A target Debye temperature among crystals that contain cobalt

The aim is to find, among 9 crystals that contain cobalt, one with a Debye temperature of 358.9 K, within 10.0 K. Candidates are calculated one by one with PBE in VASP.

Known mean atomic mass of the candidates:

| candidate | structure | mean atomic mass (u) |
|---|---|---|
| Al4Co3Rh | Im-3m | 48.5 |
| TiCoSb | half-Heusler | 76.2 |
| AlCoAg | P3m1 | 64.6 |
| CoAu3 | Cu3Au type | 162.5 |
| CoAg | P4/nmm | 83.4 |
| CoSi2 | fluorite | 38.4 |
| CoAg3 | Cu3Au type | 95.6 |
| Co2P | antifluorite | 49.6 |
| CoSi2 | I4/mmm | 38.4 |

Earlier results for crystals that contain cobalt suggest that a higher mean atomic mass usually comes with a lower Debye temperature. The search uses this.

For CoAg3, the first candidate, the Debye temperature comes out as 237.4 K. That is too low, so the next candidate has a lower mean atomic mass: TiCoSb, at 76.2 u. It gives 409.7 K. By a straight line through the two latest results, the target lies near a mean atomic mass of 81.9 u. CoAg, at 83.4 u, is nearest and gives 292.8 K. The search for 358.9 K ends without a match. Results so far and the search rule point to a mean atomic mass between 76.2 u and 83.4 u. None of the remaining candidates lies there. Of all three runs, the one for TiCoSb came closest, at 409.7 K.